**Finding the biaxial strain in the (0001) plane that gives Al5Co2 (P6_3/mmc) a chosen density**

The question here is at which biaxial strain in the (0001) plane the density of Al5Co2 (P6_3/mmc) reaches 4.54 g/cm³, to within 0.02 g/cm³. We answer it with PET-OMAD-S calculations in UPET. Runs were not possible at arbitrary settings. We could use -3, -1.5, 0, +1.5 and +3 % and no others.

To start, we try −3 %, which gives 4.64 g/cm³. The result so far is too high. Since stretching a crystal usually lowers its density, the next setting should lie on the side that corrects this, so we ran 0 %, which gave 4.45 g/cm³. The last two runs define a straight line, and it meets the target at about −1.4 %. Since −1.5 % is the nearest setting we can use, we run there and find 4.54 g/cm³. The value is within the tolerance, which completes the search after three runs.